This section looks for a crystal among 8 crystals of space group P3m1 that contain lead whose bulk modulus is 54.70 GPa, within 4.00 GPa. Candidates are calculated one after another with LDA in CP2K 2026.2.

From earlier calculations, the candidates have the following values of the formation energy.

```json
[
  {"candidate": "SiPbC2", "formation energy (eV/atom)": 0.81},
  {"candidate": "SiGe2Pb", "formation energy (eV/atom)": 0.22},
  {"candidate": "SiGePbC", "formation energy (eV/atom)": 0.62},
  {"candidate": "CdPbI4", "formation energy (eV/atom)": -0.95},
  {"candidate": "Ge3Pb", "formation energy (eV/atom)": 0.17},
  {"candidate": "Si5Pb", "formation energy (eV/atom)": 0.19},
  {"candidate": "Si3PbC4", "formation energy (eV/atom)": 0.34},
  {"candidate": "ZnPbAsP", "formation energy (eV/atom)": 0.00}
]
```

For crystals of space group P3m1 that contain lead, earlier results suggest that the bulk modulus is mostly higher where the formation energy is higher. Candidates are chosen with this in mind. Starting with SiGe2Pb, the calculation gives 61.92 GPa. Since the value is above the target, a candidate with a lower formation energy is chosen: Ge3Pb, at 0.17 eV/atom. Its result is 57.05 GPa. This is the crystal that was looked for, so the search ends here.